Determination of the strain along [11-20] under uniaxial stress at which SiGe (wurtzite) attains a target density

It was to be determined at which strain along [11-20] under uniaxial stress the density of SiGe (wurtzite) comes to 4.10 g/cm³ within 0.01 g/cm³. Calculations were performed with CP2K at the LDA level. Only the settings -1.2, 0, +1.2 and +2.4 % can be used for the runs.

A first calculation was made at 0 %, yielding 4.07 g/cm³.
A value that is too low has been obtained up to this point. Since stretching a crystal usually lowers its density, the setting -1.2 % is selected next, and the result is 4.10 g/cm³.
The tolerance is met, and the search is concluded with two runs in total.